Among 12 crystals of space group P-4m2 that contain fluorine, I looked for one with a lattice parameter a of 3.892 Å to within 0.030 Å, running PBEsol in VASP on one candidate after the other. Every candidate has a known mean atomic mass, shown in the following table.

| candidate | mean atomic mass (u) |
|---|---|
| Ba2Zr2N3F3 | 55.6 |
| Ba2CdSe2F2 | 83.3 |
| Y3SiGeF | 64.4 |
| Co2NF | 37.7 |
| Ca2CdSe2F2 | 55.5 |
| Y3Si2F | 57.0 |
| La3Si2F | 82.0 |
| HfMoN2F2 | 56.7 |
| Sr2CdSe2F2 | 69.1 |
| Ba2Na2H3F3 | 38.1 |
| ZrHfN2F2 | 56.0 |
| Ba2Hf2N3F3 | 73.1 |

The choice follows a trend seen in earlier results for crystals of space group P-4m2 that contain fluorine: those with a higher mean atomic mass mostly have a larger lattice parameter a as well.

The first candidate is Sr2CdSe2F2, with a lattice parameter a of 4.059 Å.

To bring the value down, the next candidate has a lower mean atomic mass: Y3SiGeF (64.4 u). The result is 3.924 Å.

The result is above the target, so I moved to a crystal with a lower mean atomic mass, namely Y3Si2F at 57.0 u. It gives 3.905 Å.

That is within the tolerance, so this crystal is the one being looked for.